**Search among crystals that contain gallium for a crystal with a prescribed band gap**

The aim was to identify, among 10 crystals that contain gallium, a crystal whose band gap is 1.10 eV to within 0.04 eV, with each candidate calculated in turn by WC in GPAW. Prior to these calculations, all structures were relaxed with r2SCAN. The mean atomic mass of each candidate, which was already known, is listed in the following table.

```
candidate,mean atomic mass (u)
AlGaIn6Sb6P2 (Imm2),98.6
SrGaCu2 (R-3m),71.1
Ga2SbN (P3m1),68.8
HfGa2Cu2SnO8 (Imm2),49.4
Ga3InN4 (P3m1),47.5
Ga3InP4 (P3m1),56.0
AgGaS2 (P3m1),60.4
Al3GaSb2As2 (Pm),68.0
Ga3InAs4 (P3m1),78.0
Al2GaP3 (I-4m2),36.1
```

For crystals that contain gallium, earlier results indicate that the band gap is mostly smaller where the mean atomic mass is higher. We use this to guide the choice.

A first calculation for Al3GaSb2As2 gives 0.30 eV. With the result below the target, we turned to Ga3InN4, whose mean atomic mass of 47.5 u is lower, and found 0.67 eV. Being too low, this led us to a candidate with a lower mean atomic mass, namely Al2GaP3 (36.1 u), for which the calculation gives 1.51 eV. The search therefore concludes without finding a suitable crystal. According to the guiding rule and the values obtained so far, the mean atomic mass of the wanted crystal should lie between 36.1 u and 47.5 u, but every untried candidate lies outside this window. The nearest value, 1.51 eV, was found for Al2GaP3.